Task: find which of 13 sheets that contain bismuth has an ionisation energy of 5.185 eV, within 0.060 eV. The ionisation energy is calculated for one candidate at a time with r2SCAN+rVV10 in VASP 6.6.1. The band gap of every candidate is known from earlier calculations and is listed below.

\begin{tabular}{lrr}
\hline
candidate & form & band gap (eV) \\
\hline
Ge2Bi2Se5 & single layer & 0.854 \\
Bi2S3 & single layer & 1.410 \\
BiSb5Te6Se3 & single layer & 0.830 \\
NbSn2BiO6 & single layer & 3.036 \\
Bi4Sb2Te8S & single layer & 0.919 \\
AgBiP2Se6 & 2 layers & 1.772 \\
Bi2BrClO2 & single layer & 2.960 \\
BiSbTeSe2 & 2 layers & 0.908 \\
Bi2Se2S & single layer & 1.225 \\
Bi2Sb2Te4SeS & single layer & 0.930 \\
PbBi2Te4 & 2 layers & 0.925 \\
Bi2Te3 & parallel, Te over a deeper Te & 0.880 \\
GeSnBi4Te8 & 2 layers & 0.808 \\
\hline
\end{tabular}

Earlier results for sheets that contain bismuth indicate that those with a larger band gap mostly have a higher ionisation energy, and the search uses this.

First, Bi2S3 is calculated. Its ionisation energy is 6.657 eV. Too high. A candidate with a smaller band gap is next, GeSnBi4Te8 (0.808 eV), which gives 5.078 eV. From a straight line through the last two runs, the target lies near a band gap of 0.849 eV. Ge2Bi2Se5 (0.854 eV) is nearest among the rest and gives 5.623 eV. Since the value is too high, the next candidate is BiSb5Te6Se3, whose band gap is smaller (0.830 eV). Result: 5.175 eV. This crystal is the one sought, and the search ends.